At which biaxial strain in the (110) plane does LaYSc2O6 (I-42m) attain a volume per atom of 12.267 Å³ (tolerance 0.010 Å³)? This is addressed with LDA calculations performed in CP2K. Calculations are available only at the following settings: 0, +0.5, +1 and +1.5 %.

The first setting, 0 %, yields 12.197 Å³.
It is known that stretching a crystal usually gives it more volume. As the value so far is too low, the search moves to +1 %, which gives 12.343 Å³.
Taking the last two results as linear gives about +0.48 % for the target. The nearest available setting is +0.5 %, with 12.272 Å³.
With this result inside the tolerance, the search concludes after three runs.

The following table gives each run described above, in the order in which it was made.

| strain (%) | volume per atom (Å³) |
|---|---|
| 0 | 12.197 |
| 1 | 12.343 |
| 0.5 | 12.272 |